Using Quantum ESPRESSO with PBE+D3(BJ), the search determines the pressure at which the band gap of LiF (rock salt) equals 9.528 eV, within a tolerance of 0.030 eV. The available settings are 0, 1.5, 3, 4.5 and 6 GPa, and runs at any other setting are not possible.

A first calculation at 6 GPa yields 10.023 eV. With the starting setting at the edge of what is available and its result above the target, the search can only proceed in one direction. It moves to 3 GPa, where the calculation returns 9.706 eV. Following a straight line through the previous two runs, the target should lie near 1.3 GPa. The nearest setting that can be used is 1.5 GPa, and it yields 9.530 eV. The result is within the tolerance, so the workflow accepts it and stops the search.